**Matching a target minimum optical phonon frequency among crystals with the antifluorite structure**

Among 9 crystals with the antifluorite structure, which one reaches a minimum optical phonon frequency of 282.7 cm⁻¹, within 5.0 cm⁻¹? Calculations with vdW-DF-C09 in SIESTA 5.4.2 go through them one at a time.

The mean atomic mass of each candidate is already known and is listed below.

```
candidate,mean atomic mass (u)
Mg2Sn,55.8
Cd2Si,84.3
Li2Sn,44.2
Li2Te,47.2
Mg2Si,25.6
Hf2Ni,138.6
Ti2Ni,51.5
Fe2Ni,56.8
Li2Se,31.0
```

Among crystals with the antifluorite structure, a higher mean atomic mass has mostly gone with a lower minimum optical phonon frequency in earlier results. That is used here to pick candidates.

For the first candidate, Hf2Ni, the calculated minimum optical phonon frequency is 152.4 cm⁻¹.

The result is below the target. Moving to a lower mean atomic mass, we try Cd2Si (84.3 u), which gives 115.5 cm⁻¹.

Contrary to the rule of thumb, Cd2Si moved the result away from the target. Other factors besides mean atomic mass are at work, so the search continues. Since the value falls short, we turn to Mg2Si, with a lower mean atomic mass of 25.6 u. The result is 284.5 cm⁻¹.

This is the crystal we were looking for, found after three runs.